**Finding a match for a given volume per atom in crystals that contain oxygen**

There are 14 crystals that contain oxygen. We need one with a volume per atom of 26.4 Å³ within 0.5 Å³. Each candidate is run separately with PBEsol in the unnamed plane-wave code. The mean atomic mass of each candidate is already known:

| candidate | mean atomic mass (u) |
|---|---|
| BaCuO2 (P4/mmm) | 58.22 |
| GdNbO4 (I4_1/a) | 52.36 |
| Mg6SnO7 (R-3m) | 26.90 |
| YAl2BO6 (R32) | 24.97 |
| Ba4ZrHfPb2O12 (I4/mmm) | 71.27 |
| La4O (Pm-3m) | 114.33 |
| CsTeO4 (I4_1/amd) | 54.08 |
| ZnHgO2 (P3m1) | 74.49 |
| TaInO4 (P2/c) | 59.96 |
| YAgTeO (P3m1) | 85.09 |
| BaGaBO3F2 (P-62c) | 37.98 |
| HfO2 (Pnma) | 70.16 |
| InNi2SbO6 (R3) | 45.00 |
| Zr2SO3 (Pmn2_1) | 43.75 |

For crystals that contain oxygen, earlier results show a trend: those with a higher mean atomic mass mostly have a larger volume per atom. The search uses this.

We start with GdNbO4. Result: 12.5 Å³. Below target. Next candidate: La4O, whose mean atomic mass is higher at 114.33 u. Result: 26.5 Å³. The target was 26.4 Å³. This crystal meets it, so the search stops.